From a set of 13 crystals that contain potassium, a crystal with a formation energy of −2.0902 eV/atom is sought, with a tolerance of 0.0500 eV/atom. The formation energy is computed for one candidate at a time using LAK in VASP.

The table below lists the previously calculated volume per atom for each of the candidates.

| candidate | structure | volume per atom (Å³) |
|---|---|---|
| K2IBr | P4/mmm | 39.95 |
| K5PS4Cl2 | Amm2 | 30.16 |
| RbK2SbCl6 | Fm-3m | 36.71 |
| RbK2BiCl6 | Fm-3m | 37.93 |
| RbK2AuO | P4/mmm | 30.67 |
| KSbO3 | R-3 | 15.43 |
| RbKSn8P6O24 | R3 | 17.65 |
| K3NaS2O8 | P-3m1 | 14.07 |
| KLaHf2O6 | I-42m | 13.77 |
| K4I3Cl | Pm-3m | 41.20 |
| KSeCN | Pbcm | 22.28 |
| KCdCl3 | cubic perovskite | 28.61 |
| K2BaGeO4 | I-4 | 20.40 |

Among crystals that contain potassium, a larger volume per atom has mostly been found together with a higher formation energy in earlier results, and the search is directed accordingly.

The first candidate is RbK2AuO, whose formation energy comes out as −0.9867 eV/atom.

As the result is too high, a candidate with a smaller volume per atom is taken next. For KSbO3 (15.43 Å³), the calculation gives −1.9236 eV/atom.

The target has been exceeded, which calls for a smaller volume per atom. The next candidate is KLaHf2O6, with 13.77 Å³, and the result is −3.6688 eV/atom.

A linear estimate from the two most recent results puts the target near a volume per atom of 15.27 Å³. The nearest remaining candidate is K3NaS2O8 (14.07 Å³), which yields −2.1232 eV/atom.

This crystal meets the criterion, and no further candidates need to be examined.